Finding the pressure that gives Co3Pd2Si3Ge2 (Cmmm) the wanted volume per atom

This search concerns Co3Pd2Si3Ge2 (Cmmm). We want the pressure at which its volume per atom is 13.360 Å³, within 0.050 Å³. All runs use PET-OMat-S in UPET. The available settings are 0, 2, 4 and 8 GPa. No other values can be used.

We start at 0 GPa. The result is 13.728 Å³.

The current value is too high. Because pressure lowers the volume per atom, the next setting is 4 GPa. This run gives 13.201 Å³.

We draw a straight line through the last two results. It meets the target at about 2.8 GPa. We run at 2 GPa, the closest setting we have, and get 13.467 Å³.

The closest result is 13.467 Å³, from 2 GPa. It is still outside the tolerance. The target 13.360 Å³ lies between the results for the neighbours 2 GPa and 4 GPa. A straight line between these results crosses the target at about 2.8 GPa.